For BaTe (rock salt), the question is which pressure brings the density to 5.710 g/cm³, within 0.020 g/cm³. This is answered by calculations with PET-OMAD-S in UPET 0.3.1. Runs are limited to 0, 1, 2 and 3 GPa, and no intermediate settings are available.

At 0 GPa, the starting point, the result is 5.254 g/cm³. Physically, pressure raises the density. As the value so far is too low, the next run was made with 2 GPa, which yields 5.564 g/cm³.

A straight line through the last two runs reaches the target at about 2.9 GPa. The nearest available setting is 3 GPa, which gives 5.698 g/cm³. This lies within the tolerance, and the search is complete after three runs in total.

The table below gives the complete set of runs described here, in chronological order.

```json
[
  {"pressure (GPa)": 0, "density (g/cm³)": 5.254},
  {"pressure (GPa)": 2, "density (g/cm³)": 5.564},
  {"pressure (GPa)": 3, "density (g/cm³)": 5.698}
]
```